Log: screening crystals that contain tellurium by band gap

Using r2SCAN0 in VASP 6.6.1, I compute the band gap of one candidate after another among 9 crystals that contain tellurium until one is at 1.99 eV to within 0.04 eV. All geometries come from an earlier relaxation with HSE06+D3. For each candidate I already have the mean atomic mass:

\begin{tabular}{lr}
\hline
candidate & mean atomic mass (u) \\
\hline
Al3GaTe10 (P1) & 101.90 \\
Te2C (rutile) & 89.07 \\
Bi3SbTe4Se2 (Pm) & 141.70 \\
AlGaTe5 (Cm) & 104.96 \\
BiSb3Te4Se2 (Pm) & 124.26 \\
BiSbTe2Se (P2/m) & 132.98 \\
AlGa3Te10 (P1) & 108.01 \\
Bi2Te2Se (R-3m) & 150.43 \\
Ga2Te5 (C2/m) & 111.06 \\
\hline
\end{tabular}

Earlier results for crystals that contain tellurium show that those with a higher mean atomic mass mostly have a smaller band gap. I use this to choose the next candidate.

Candidate 1 is Te2C. Result: 2.35 eV. Above target. Next candidate: AlGa3Te10, mean atomic mass 108.01 u, which is higher. It gives 1.70 eV. A straight line through the last two results puts the target at a mean atomic mass of about 99.56 u. Among those left, Al3GaTe10 comes nearest (101.90 u), and it gives 2.00 eV. Close enough to 1.99 eV. This is the one.